### Searching films with (11-20) faces for a crystal with a given ionisation energy

Which of 8 films with (11-20) faces has an ionisation energy of 5.70 eV, within 0.07 eV? We calculate the ionisation energy one candidate at a time with HSE06 in Quantum ESPRESSO 7.5. Before these calculations, r2SCAN relaxes all crystal structures. Earlier calculations give the band gap for each candidate, as the table lists.

| candidate | crystal structure | film | band gap (eV) |
|---|---|---|---|
| Al2O3(11-20) | R3m | 9.0 Å | 5.074 |
| SrZrO2(11-20) | R3m | 5.5 Å | 0.298 |
| AlBN2(11-20) | P3m1 | 4.3 Å | 3.150 |
| CaZn2P2(11-20) | P-3m1 | 6.0 Å | 1.437 |
| YH2Cl(11-20) | P6/mmm | 11.4 Å | 2.280 |
| Al2PN(11-20) | P3m1 | 3.5 Å | 3.646 |
| B2PN(11-20) | R3m | 8.7 Å | 1.214 |
| TiSi3C4(11-20) | P3m1 | 6.3 Å | 1.951 |

Earlier results for films with (11-20) faces show that those with a larger band gap mostly have a higher ionisation energy, and this guides the choice. First we calculate YH2Cl(11-20) and obtain 5.35 eV. The last value lies below the target, so the next candidate needs a larger band gap. We choose AlBN2(11-20) (3.150 eV), which gives 5.66 eV. This crystal is the one the search looks for, so it ends here.